Using the unnamed code with r2SCAN, candidates among 9 crystals of space group R3m that contain carbon are calculated one by one until one has a formation energy of -0.75 eV/atom, within 0.04 eV/atom. Earlier calculations give the volume per atom of each candidate:

| candidate | volume per atom (Å³) |
|---|---|
| TiTaVC2 | 11.576 |
| LaB3C3 | 10.042 |
| Al4SiC2 | 13.794 |
| ZrAlCN | 10.982 |
| Al4GeC2 | 14.341 |
| ZrVSiC | 13.905 |
| ZrHf6C4N3 | 12.199 |
| Al4SnC2 | 15.375 |
| TiVSiC | 12.216 |

Guide for the choice: in earlier results for crystals of space group R3m that contain carbon, volume per atom and formation energy mostly rise together.

Beginning with ZrAlCN gives -0.93 eV/atom.

The result is below target. Next comes TiTaVC2, whose volume per atom is larger at 11.576 Å³, and it gives -0.73 eV/atom.

TiTaVC2 meets the target with -0.73 eV/atom, after two runs.